We search 16 crystals of space group Cm that contain oxygen for a formation energy of -3.57 eV/atom, within 0.10 eV/atom. The calculations use LDA in CP2K. One candidate is done at a time. Each candidate has a known volume per atom from earlier work. The values are these:

| candidate | volume per atom (Å³) |
|---|---|
| ZnSnO2 | 15.5 |
| SiGeN2O | 12.4 |
| Mg2ZnCd2O5 | 13.1 |
| MgZnO2 | 11.6 |
| Sc2TiSiO7 | 11.8 |
| Zn2Al3GaO8 | 9.8 |
| ScAlO3 | 10.4 |
| ZrSiN2O | 13.8 |
| CdCu5O6 | 11.5 |
| Sc2GaBiO6 | 11.5 |
| Sb6C5O5 | 14.0 |
| SiPbO3 | 13.6 |
| GaInO3 | 11.8 |
| ScAl3O6 | 9.3 |
| Ga2SiGeO7 | 10.5 |
| Mg2Cd3O5 | 14.0 |

Among crystals of space group Cm that contain oxygen, earlier results link the two properties. When the volume per atom is larger, the formation energy is mostly higher. The choice follows this.

1. The search begins with Mg2ZnCd2O5, whose formation energy is -1.84 eV/atom.
2. Too high. Next comes a crystal with a smaller volume per atom, ScAlO3 (10.4 Å³). Result: -3.51 eV/atom.

This crystal matches the target -3.57 eV/atom. The search stops after two runs.